Among 16 crystals that contain gallium, I searched for one whose minimum direct gap is 1.80 eV to within 0.10 eV. Each candidate was calculated separately with r2SCAN+rVV10 in VASP 6.6.1. I took the structures from an earlier relaxation at the PBE+D3(BJ) level.

The table below lists the mean atomic mass of each candidate, which was already known.

| candidate | structure | mean atomic mass (u) |
|---|---|---|
| GaAuF4 | Cmmm | 57.1 |
| GaAuCl4 | C2/m | 68.1 |
| AlGaO3 | R3m | 28.9 |
| AlGa2B3N6 | P-6 | 23.6 |
| GaIn3Se4 | P3m1 | 91.3 |
| GaInSeS | P-3m1 | 73.9 |
| Ga3P3H2 | R3m | 38.0 |
| ScGaO3 | P3m1 | 32.5 |
| Ga2TeSe | P-6m2 | 86.5 |
| Ga2SeS | R3m | 62.6 |
| GaS | R-3m | 50.9 |
| GaInSe2 | P6_3mc | 85.6 |
| Ca3Ga2Cl2O5 | I4/mmm | 34.2 |
| GaIn3Se3S | P3m1 | 85.4 |
| GaInSe2 | Cm | 85.6 |
| GaS | P6_3mc | 50.9 |

For crystals that contain gallium, earlier results show that a higher mean atomic mass mostly goes with a smaller minimum direct gap, and I choose the next candidate on that basis.

My first calculation was for GaIn3Se4. It gave 0.70 eV. To bring the value up, I picked Ga2SeS, with a lower mean atomic mass (62.6 u), and got 1.58 eV. A straight line through the last two results puts the target at a mean atomic mass of about 55.4 u. Of the remaining candidates, GaAuF4 comes nearest (57.1 u), and it gave 0.69 eV. For GaAuF4 the value moved the wrong way, so the mean atomic mass is only a rough guide. The search continued. Since the value falls short of the target, I took AlGaO3, whose mean atomic mass is lower at 28.9 u. The result was 2.45 eV. By a linear estimate from the last two results, the target corresponds to a mean atomic mass near 39.3 u. The closest candidate left is Ga3P3H2, at 38.0 u. It gave 1.76 eV. This crystal is the one I was looking for.